Using PBE+SOC in the unnamed code, we calculate the volume per atom of 11 crystals of three elements one by one until a value of 28.8 Å³, within 0.8 Å³, turns up.

For each candidate, the mean atomic mass is known in advance:

\begin{tabular}{lrr}
\hline
candidate & structure & mean atomic mass (u) \\
\hline
TiPdSi & half-Heusler & 61 \\
HfTi2N3 & P-3m1 & 53 \\
HfSiC2 & P6\_3mc & 58 \\
TiSn3O8 & I-42m & 44 \\
LiY6Ag & P-6m2 & 81 \\
Ca2SeS & P-6m2 & 48 \\
In2Ge2O7 & Fd-3m & 44 \\
In2Si2O7 & Fd-3m & 36 \\
AlGaO3 & R32 & 29 \\
TiNiSi & half-Heusler & 45 \\
HfTi2N3 & P2/m & 53 \\
\hline
\end{tabular}

The choice is guided by earlier results for crystals of three elements, where a higher mean atomic mass mostly went along with a larger volume per atom. The first candidate is HfTi2N3 (P2/m), with a volume per atom of 10.4 Å³. The result is below the target, which points to a crystal with a higher mean atomic mass. For LiY6Ag, with a mean atomic mass of 81 u, the value obtained is 28.7 Å³. That matches the target within the tolerance. This crystal is the one we were looking for.